Finding the strain along [001] under uniaxial stress that gives NbMo3Se8 (Pmm2) the wanted mean nearest-neighbour distance

At which strain along [001] under uniaxial stress does the mean nearest-neighbour distance of NbMo3Se8 (Pmm2) come to 2.5284 Å, within 0.0010 Å? We answer this with PBE+D3(BJ) calculations in GPAW. We can only run the calculation at -3, -1.5, 0, +1.5 and +3 %.

To begin with, we calculate at 0 % and get 2.5360 Å.

The value so far is too high. Since stretching a crystal usually moves its atoms apart, the next setting to try is -3 %, which gave 2.5191 Å.

A linear estimate based on the last two runs gives about -1.3 %. The closest available choice is -1.5 %, which yields 2.5280 Å.

With that, the result is within the tolerance and the search is done.